In this exercise, we search 8 crystals of space group R3c that contain oxygen for one with a maximum atomic spin moment of 3.012 μB, to within 0.100 μB. Each candidate is calculated separately with PBE in the unnamed code. The table below lists the volume per atom for each candidate, taken from earlier calculations.

| candidate | volume per atom (Å³) |
|---|---|
| DyGaO3 | 11.785 |
| MnRuO3 | 10.338 |
| TiMnO3 | 10.931 |
| MgRuO3 | 10.597 |
| GdGaO3 | 11.767 |
| VCrO3 | 9.787 |
| FeSbO3 | 13.382 |
| CoNiO3 | 8.922 |

Earlier results for crystals of space group R3c that contain oxygen show that those with a larger volume per atom mostly have a larger maximum atomic spin moment. We use this to guide the choice. First we calculate TiMnO3 and obtain 3.987 μB. The value is too high, so we choose MnRuO3, which has a smaller volume per atom of 10.338 Å³. The calculation gives 3.005 μB. We are within the tolerance now, so the search stops here with this crystal after two runs.